## Tuning the band gap of TaSbO5 (Pm) by strain along [010] under uniaxial stress

Goal: a band gap of 2.41 eV (within 0.03 eV) for TaSbO5 (Pm), reached by changing the strain along [010] under uniaxial stress. Calculations were done with GLLB-SC in GPAW. All calculations started from structures that had been relaxed with PBE. The possible settings were 0, +1.2, +2.4 and +3.6 %, and runs were restricted to these.

The search began at +2.4 %. The result was 2.59 eV.

Too high. With only one point the direction was unclear, so we ran a second calculation at 0 %, which gave 2.97 eV.

The last two runs, joined by a straight line, pointed to about +3.5 %. The next run was at +3.6 %, the nearest available setting, and gave 2.40 eV.

With that, the target was met and the search was closed.